Matching a required density among crystals of three elements

Here the task is to find, among 10 crystals of three elements, a crystal with a density of 7.884 g/cm³, within 0.200 g/cm³. The density is calculated in VASP with PBE+D3(BJ), candidate by candidate. The mean atomic mass of each candidate is already known and is listed below.

```
candidate  structure  mean atomic mass (u)
TiBeN2         P-6m2                  21.2
AlBAs2         P-3m1                  46.9
GaTeCl          Pnnm                  77.6
TiSeS          P-6m2                  53.0
ZrTiCl8          P-1                  42.3
Sn4Se3S5          Pm                  72.7
AgAsBr4         R-3m                  83.7
Pt3Te2Se4      P-3m1                 128.5
CdSnBr6           R3                  88.8
In8Se7S         P3m1                  94.0
```

The choice of candidates rests on earlier results for crystals of three elements: in these, a higher mean atomic mass usually comes with a higher density.

1. The calculation for the first candidate, ZrTiCl8, yields 2.677 g/cm³.
2. The value falls short of the target, so the search moves to a higher mean atomic mass, taking Pt3Te2Se4 (128.5 u). Its result is 10.052 g/cm³.
3. By a linear estimate, a mean atomic mass of about 103.2 u should meet the target. Among the remaining crystals, In8Se7S lies nearest with 94.0 u. Its result is 5.394 g/cm³.

Taken together, the results and the rule that guided the search place the wanted crystal at a mean atomic mass between 94.0 u and 128.5 u. None of the candidates not yet computed falls in this interval, so the search ends without a match. The closest result is that of Pt3Te2Se4, at 10.052 g/cm³.